Using PBE in Quantum ESPRESSO, we searched for the pressure at which Tc (hcp) has a density of states near the Fermi level of 1.05 states/eV per atom, within 0.01 states/eV per atom. Only 0, 5, 10 and 20 GPa are available as settings for the runs.

We started at 20 GPa. This gives 0.97 states/eV per atom. The result of the first run was too low. That run used a setting at the end of the range, so only one side was left to search. With 10 GPa, the value was 1.01 states/eV per atom. From a straight line through the last two results, the target lies at about 0.0 GPa. At 0 GPa, the closest setting, the value is 1.05 states/eV per atom. This lies within the tolerance, which ends the search after three runs.